Locating the biaxial strain in the (100) plane at which In2Ni3Bi2 (C2/m) attains a target volume per atom

The question addressed is which biaxial strain in the (100) plane brings the volume per atom of In2Ni3Bi2 (C2/m) to 19.750 Å³, within 0.040 Å³. Answers are obtained from PBEsol calculations carried out in VASP. Within this study, a crystal can be evaluated at 0, +1.5, +3 and +4.5 % only.

The first run, at 0 %, gives 18.973 Å³. So far the value is too low. It is known that stretching a crystal usually gives it more volume. The search therefore moves to +1.5 %, and the result is 19.229 Å³. According to a linear estimate based on the last two runs, the target should be met at about +4.6 %. At +4.5 %, the nearest setting that can be used, the result is 19.729 Å³. This value satisfies the tolerance, and the search therefore ends.